This example shows how to search 11 crystals of three elements for a minimum direct gap of 2.0 eV, to within 0.2 eV, by calculating the minimum direct gap of one candidate at a time with PBE in CP2K 2026.2.

Earlier calculations give the volume per atom for every candidate, as shown here.

| candidate | structure | volume per atom (Å³) |
|---|---|---|
| KCuO | I4/mmm | 20.6 |
| Zn3Cd4Se7 | Imm2 | 27.1 |
| MgZn5S6 | Pmm2 | 20.8 |
| Al3BiO6 | R3 | 10.4 |
| AlH2F | P4/mmm | 10.6 |
| KClO3 | R3m | 18.1 |
| HfTiO4 | C2 | 12.9 |
| Al3Sb2As | P3m1 | 28.1 |
| NaAg4I5 | C2/m | 30.7 |
| HfSiO4 | Ima2 | 25.3 |
| Al2GaN3 | Immm | 8.9 |

Among crystals of three elements, a larger volume per atom has mostly gone with a smaller minimum direct gap in earlier results, and this helps us decide what to try next. First, HfTiO4: the calculation gives 2.8 eV. That is too high, so we pick a crystal with a larger volume per atom: KClO3, whose volume per atom is 18.1 Å³. It gives 5.1 eV. This time the rule of thumb fails: KClO3 is further from the target than before. So volume per atom is not all that counts, and we keep going. Since the value is too high, we look for a larger volume per atom. NaAg4I5 has 30.7 Å³, and its result is 1.4 eV. If we draw a straight line through the last two results, the target falls at a volume per atom of roughly 28.7 Å³. The closest remaining candidate is Al3Sb2As (28.1 Å³), which gives 0.3 eV. Against the rule of thumb, Al3Sb2As takes us further from the target. This shows that volume per atom is not the only thing that matters, but we continue. We are below the target, so we go to MgZn5S6, whose volume per atom is smaller at 20.8 Å³. This gives 2.1 eV. That falls within the tolerance, so the search among the crystals is complete.